**On the thickness of a film with (001) faces required for a specified mean nearest-neighbour distance in W (bcc)**

At which thickness of a film with (001) faces does the mean nearest-neighbour distance of W (bcc) come to 2.719 Å, within a tolerance of 0.004 Å? Calculations with spline MEAM, carried out in LAMMPS, are used to answer this. Runs were possible at 6.4, 11.1, 15.9 and 20.7 Å only, and the discussion below is confined to these settings.

Beginning at 6.4 Å, the first run returns 2.655 Å. An extreme setting was chosen for the first run, and the result falls short of the target. Consequently the search is confined to one side of the range. The next run, at 11.1 Å, returns 2.703 Å. Proceeding in the same direction, as the last step was insufficient, the next run at 15.9 Å yields 2.718 Å. This is sufficiently close to the target value of 2.719 Å, and the search ends here.